# The effective electron mass of crystals of space group I4/mcm: a search for a target value

Here we search among crystals. There are 9 crystals of space group I4/mcm to choose from. We want an effective electron mass of 0.19 mₑ (within 0.04 mₑ). Each calculation uses GPAW with GLLB-SC and covers one candidate. The crystal structures were relaxed beforehand, with PBE.

Earlier calculations give the minimum direct gap of each candidate. They are listed below.

```
candidate  minimum direct gap (eV)
PbZrO3                        4.31
AlTlH4                        1.25
AgAuF4                        2.46
SrTiO3                        3.90
SrZrO3                        6.75
InTlTe2                       1.50
KInTe2                        2.12
Ba3TiO5                       5.46
BaZrO3                        6.11
```

For crystals of space group I4/mcm, past results show a trend. When the minimum direct gap is larger, the effective electron mass is mostly larger as well. We let this guide the search.

Our first calculation is for PbZrO3. It gives 0.37 mₑ.

Too high, so the next pick has a smaller minimum direct gap. That is SrTiO3, at 3.90 eV, and it comes out at 0.80 mₑ.

This is a setback. SrTiO3 took us away from the target, against the rule of thumb. The minimum direct gap alone does not decide the result. We go on. Since the value exceeds the target, the next candidate should have a smaller minimum direct gap. This is KInTe2, at 2.12 eV, which yields 0.32 mₑ.

Fit a straight line to the last two points. The target falls at a minimum direct gap of roughly 1.64 eV. We pick InTlTe2 (1.50 eV), the nearest one left. We get 0.19 mₑ.

So this is the crystal that matches the target of 0.19 mₑ. The search ends.